The target is a formation energy of -1.0206 eV/atom, with a tolerance of 0.0600 eV/atom, among 10 crystals of space group C2/m. Each candidate is calculated separately with r2SCAN in VASP.

For each candidate, the mean nearest-neighbour distance from earlier calculations is as follows.

| candidate | mean nearest-neighbour distance (Å) |
|---|---|
| Cd4Te2SeS | 2.8502 |
| In2O3 | 2.0903 |
| InAlN2 | 2.1268 |
| SiGePb2 | 2.5533 |
| Na2CO3 | 1.6609 |
| Sc5AlN6 | 2.1938 |
| Sc2AlIn3N6 | 2.1841 |
| Hf3Nb3C2N4 | 2.2214 |
| Ti4V3N7 | 2.0556 |
| HgPb4Te5 | 3.1586 |

The choice follows a trend seen in earlier results for crystals of space group C2/m: those with a larger mean nearest-neighbour distance mostly have a higher formation energy as well.

I started with In2O3 and got a formation energy of -1.7902 eV/atom. To bring the value up, the next candidate has a larger mean nearest-neighbour distance: Hf3Nb3C2N4 (2.2214 Å). The result is -1.4193 eV/atom. The result is below the target, so I moved to a crystal with a larger mean nearest-neighbour distance, namely SiGePb2 at 2.5533 Å. It gives 0.2785 eV/atom. The closest we got was -1.4193 eV/atom for Hf3Nb3C2N4. Based on the computed values and the rule the search followed, the mean nearest-neighbour distance we are looking for should lie between 2.2214 Å and 2.5533 Å. There is no untried candidate in that range, so the search stops here.